# Finding the share of In replaced by Al at which GaIn2Se2S (Cm) reaches the wanted Young's modulus

The question here is at which share of In replaced by Al the Young's modulus of GaIn2Se2S (Cm) reaches 39.1 GPa, within 0.5 GPa. I answered it with PET-OMat-S+D3(BJ) calculations in UPET 0.3.1. Keep in mind that we can run it at 25, 50, 75 and 100 %, and at no other setting.

Starting at 25 %, the result was 37.3 GPa.
Next comes 75 %, with a result of 43.3 GPa. The reason for this choice is that the first run, at an end of the available settings, gave a value that was too low, which leaves only one side open.
A linear estimate from the last two runs gives about 40 %. The next run was therefore at 50 %, the nearest available setting, with a result of 39.3 GPa.
That meets the target within the tolerance, so there was no need to go further. In all, the search used three runs.